The question here is which of 9 crystals that contain titanium has a transverse speed of sound of 3.562 km/s, within 0.070 km/s, where the transverse speed of sound is calculated with SevenNet-0 in SevenNet one candidate at a time. We already have the mean atomic mass for all candidates, and it is listed here.

```
candidate	structure	mean atomic mass (u)
TiNiWMo	F-43m	97
ZrTiVN3	P-3m1	39
TiTaW2	P2/m	149
Ba4Hf2TiNbO12	I4/mmm	62
TiSiC2	P6_3mc	25
Hf2TiCN2	P-3m1	74
TiSnSO2	P4/mmm	46
HfTiSe4	Pc	90
BaSrTiPbO6	Pmm2	58
```

Among crystals that contain titanium, a higher mean atomic mass has mostly gone together with a lower transverse speed of sound in earlier results. We use this to choose the next candidate.

Starting with TiSiC2, the transverse speed of sound is 4.282 km/s.

That is too high, so a crystal with a higher mean atomic mass is next: BaSrTiPbO6, whose mean atomic mass is 58 u. It gives 2.817 km/s.

A straight line through the last two results puts the target at a mean atomic mass of about 41 u. Of the remaining candidates, ZrTiVN3 comes nearest with 39 u, and it gives 3.552 km/s.

That matches the target of 3.562 km/s closely enough, and this crystal is the one the search was after.